**Which biaxial strain in the (100) plane gives MnFeNi6 (P4/mmm) the right volume per atom**

We want to find the biaxial strain in the (100) plane at which MnFeNi6 (P4/mmm) has a volume per atom of 11.36 Å³, give or take 0.01 Å³. To get there, we run MACE-MPA-0 in MACE. The runs are limited to 0, +0.5, +1 and +1.5 %, with nothing in between.

Starting at 0 %, we get 11.30 Å³. We know that stretching a crystal usually gives it more volume. With the current value too low, the sensible next step is +1 %, and that gives 11.41 Å³.

From a straight line through the last two runs, the target should be around +0.55 %. We run at +0.5 %, the nearest available setting, and get 11.35 Å³. That lands inside the tolerance around the target of 11.36 Å³, so we stop.